### Selection by band gap among crystals that contain gallium

The band gap of 12 crystals that contain gallium is computed candidate by candidate at the PBEsol+D3(BJ) level in GPAW 26.7.0 until a value of 0.70 eV within 0.04 eV is obtained. The geometries used here were obtained from an earlier relaxation with LDA. The candidates are listed below together with their known mean atomic masses.

| candidate | mean atomic mass (u) |
|---|---|
| Ga5As4P (I-4) | 67.93 |
| GaInO3 (R-3) | 46.51 |
| GaIn2P3 (P3m1) | 65.38 |
| GaIn5As6 (Pm) | 91.11 |
| AlGaSb4P3N3 (P3m1) | 59.89 |
| AlGa2Sb3 (P3m1) | 88.62 |
| GaInAg2Te4 (Fmm2) | 113.84 |
| GaInN2 (P3m1) | 53.14 |
| GaIn5As3P3 (Pm) | 80.13 |
| Ga4Sb2PN (I-4) | 70.92 |
| GaInCu2O4 (P2/m) | 46.95 |
| GaIn2Sb3 (P3m1) | 110.77 |

Earlier results for crystals that contain gallium show that a higher mean atomic mass mostly goes with a smaller band gap, and this trend is used to guide the choice of candidates.

For GaInO3, chosen as the starting candidate, the band gap is found to be 1.91 eV.

The value exceeds the target, so a candidate with a higher mean atomic mass is chosen. For GaIn5As6 (91.11 u), 0.00 eV is obtained.

A straight line through the last two results places the target at a mean atomic mass of about 74.76 u. Of the remaining candidates, Ga4Sb2PN (70.92 u) lies closest and gives 0.41 eV.

The target is estimated at a mean atomic mass of about 56.64 u by a straight line through the last two points, and AlGaSb4P3N3, with 59.89 u, is the closest remaining choice. It gives 0.00 eV.

This result for AlGaSb4P3N3 runs counter to the rule of thumb, so the mean atomic mass cannot be the sole determining factor. The search continues with the remaining candidates. As the result is too low, GaInCu2O4 is calculated next, its mean atomic mass of 46.95 u being lower. It yields 0.69 eV.

The target of 0.70 eV is thus met by this crystal, and no further candidates were examined.